Finding the share of Nb replaced by Zr that gives Nb3Sn (Pm-3n) a chosen lattice parameter a

At which share of Nb replaced by Zr does the lattice parameter a of Nb3Sn (Pm-3n) come to 5.3162 Å, within 0.0030 Å? I answered this with calculations using PET-MAD-S 1.6 in UPET. Only 0, 4.17, 8.33 and 16.67 % can be used as settings.

At 16.67 %, the first calculation yields 5.3662 Å. First run: an extreme setting, and the value is too high. There is nothing further out in that direction, so the search moves the other way. 4.17 % gives 5.3283 Å.

A straight line through the last two runs reaches the target at about 0.2 %. The nearest available setting is 0 %, which gives 5.3157 Å. The value is within the tolerance, so the search was complete after three runs.